### Which pressure gives the wanted mean nearest-neighbour distance for Si2GeO6 (C222)

The mean nearest-neighbour distance of Si2GeO6 (C222) should come to 1.607 Å, within 0.001 Å. I searched for the pressure that does this, using PET-MAD-S 1.6 in UPET. The calculations can only be done at 0, 3, 6 and 12 GPa, so those are the values to pick from.

At 0 GPa, the result was 1.623 Å. We are too high at this point. It is known that pressure usually brings the atoms closer together. That points to 3 GPa, which gives 1.614 Å.

A straight line through the last two runs reaches the target at about 5.3 GPa. The nearest available setting is 6 GPa. It gave 1.607 Å. This lies within the tolerance of the target. The search took three runs.